Finding the share of Zn replaced by Cd that gives ZnTe (wurtzite) the wanted lattice parameter a

At which share of Zn replaced by Cd does the lattice parameter a of ZnTe (wurtzite) reach 4.601 Å, within 0.020 Å? To answer this I ran calculations with PBEsol in Quantum ESPRESSO 7.5. The calculations can only be carried out at 0, 16.7, 66.7, 83.3 and 100 %, so the answer is limited to these settings.

The calculation at 16.7 %, the first of the series, gave 4.329 Å. Since the value was too low and the direction was not yet known, I made a second run at 83.3 %, obtaining 4.537 Å. The direction was right, though the step was too small. A run further on, at 100 %, gave 4.592 Å. With this result the target is met within the tolerance, after three runs.